Biaxial strain in the (100) plane needed for a given minimum direct gap of Li2TaNbO6 (Amm2)

This search looks for the biaxial strain in the (100) plane at which Li2TaNbO6 (Amm2) has a minimum direct gap of 3.50 eV, within 0.01 eV. Each run uses PBE in CP2K. Runs are available only at 0, +1.5, +3 and +4.5 %.

Run one is at 0 % and gives 3.43 eV. The starting setting was the most extreme one available. Its value fell short of the target. Settings on the far side do not exist, so the search moved the other way. With +3 %, the value is 3.50 eV. This is within the tolerance of the target, so the search stops.